The aim was to find the biaxial strain in the (110) plane at which the in-plane stress of TiPtGe (half-Heusler) reached −3.9 GPa, within 0.8 GPa. This was done with TPSS calculations in VASP. Runs were possible at -3, -1.5, +1.5 and +3 % and at no intermediate or further settings.

The first value obtained, at +3 %, was 6.7 GPa.

The value so far was too high. Since more stretching needs more tensile stress, the next run used +1.5 %, which gave 3.6 GPa.

A linear estimate from the last two runs put the target at about −2.1 %, so the next run was made at the nearest available setting, −1.5 %. It gave −4.2 GPa.

This was within the tolerance, and the search ended there.